### Searching crystals of three elements for a target maximum zone-centre phonon frequency without LO shift

Target: a maximum zone-centre phonon frequency without LO shift of 910 cm⁻¹, within 40 cm⁻¹. Candidates: 12 crystals of three elements. I calculate them one by one with PBE, in Quantum ESPRESSO 7.5.

The mean nearest-neighbour distance of every candidate is already known from earlier calculations. I list them here.

<table>
<tr><th>candidate</th><th>structure</th><th>mean nearest-neighbour distance (Å)</th></tr>
<tr><td>Zn2CdS3</td><td>Imm2</td><td>2.39</td></tr>
<tr><td>SiTeH2</td><td>P4/mmm</td><td>1.97</td></tr>
<tr><td>HfSi5C6</td><td>P3m1</td><td>1.92</td></tr>
<tr><td>SrSb2O6</td><td>P-31m</td><td>2.09</td></tr>
<tr><td>YTaO4</td><td>P2/c</td><td>1.99</td></tr>
<tr><td>RbAlF4</td><td>P4/mbm</td><td>2.01</td></tr>
<tr><td>CaCrO4</td><td>I4_1/amd</td><td>1.78</td></tr>
<tr><td>LiAlC</td><td>P6_3/mmc</td><td>2.20</td></tr>
<tr><td>TiNbN2</td><td>P3m1</td><td>1.97</td></tr>
<tr><td>RbBF4</td><td>P4/mbm</td><td>1.82</td></tr>
<tr><td>GeSnS2</td><td>P4/mmm</td><td>2.83</td></tr>
<tr><td>Al4SbAs3</td><td>P-43m</td><td>2.52</td></tr>
</table>

Earlier results for crystals of three elements show that those with a larger mean nearest-neighbour distance mostly have a lower maximum zone-centre phonon frequency without LO shift. I use this to choose candidates. First candidate: SrSb2O6. Result: 620 cm⁻¹. That is below the target. Next is RbBF4, with a smaller mean nearest-neighbour distance of 1.82 Å. Result: 1315 cm⁻¹. Too high. Moving to a larger mean nearest-neighbour distance, the next choice is RbAlF4 (2.01 Å), which yields 641 cm⁻¹. The last two results, joined by a straight line, point to a mean nearest-neighbour distance of about 1.93 Å. I pick HfSi5C6, at 1.92 Å, and get 890 cm⁻¹. That matches 910 cm⁻¹, so the search ends here.